### Locating the biaxial strain in the (001) plane at which TaCo3Ru3W (P4mm) reaches the wanted density of states near the Fermi level

Task for TaCo3Ru3W (P4mm): tune the biaxial strain in the (001) plane until the density of states near the Fermi level hits 0.90 states/eV per atom, within 0.01 states/eV per atom. All runs use PBEsol in Elk. The structures come from an earlier relaxation with r2SCAN, a different method from the one used here. The only settings we can calculate are -1.5, -0.75, 0, +0.75 and +1.5 %.

The run at -1.5 % gives 0.85 states/eV per atom. The first run sits at an end of the available settings and comes out too low. That leaves settings on one side only. Next is -0.75 %, which gives 0.88 states/eV per atom. A straight line through the last two runs reaches the target at about -0.25 %. The nearest available setting is 0 %, and it gives 0.90 states/eV per atom. The result falls within the tolerance, and the search ends.